Search among crystals that contain selenium for a given band gap

Target: a band gap of 2.319 eV, within 0.090 eV, among 9 crystals that contain selenium. Candidates are run one by one with PBEsol in SIESTA 5.4.2.

Earlier calculations give the following formation energy for the candidates.

| candidate | structure | formation energy (eV/atom) |
|---|---|---|
| Mg3Hg2Se5 | I-4m2 | -0.8514 |
| TaRuSe4 | P2_1/c | -0.3541 |
| Mg2Cd3SeS4 | R3m | -0.9380 |
| MgSe | zinc blende | -1.2385 |
| SrTiCu2Se4 | Ama2 | -0.9176 |
| Ga4InAuSe8 | F-43m | -0.4017 |
| Ge4SnSe3S2 | R-3m | -0.3402 |
| ZrHfSi2SeS | Imm2 | -1.2368 |
| Sc2GeTe3Se | Imm2 | -0.9290 |

The choice is guided by earlier results for crystals that contain selenium: where the formation energy is higher, the band gap is mostly smaller.

1. For Ge4SnSe3S2, the first candidate, the result is 0.000 eV.
2. Too low, so next is ZrHfSi2SeS, with its lower formation energy (-1.2368 eV/atom). It comes out at 0.000 eV.
3. The result falls short, so the search moves to a lower formation energy: MgSe (-1.2385 eV/atom) yields 2.584 eV.

After three runs, the search stops without a result. The results so far and the rule behind the search put the formation energy of the wanted crystal between -1.2385 eV/atom and -1.2368 eV/atom. No untried candidate lies in that range. The closest result was MgSe, with 2.584 eV.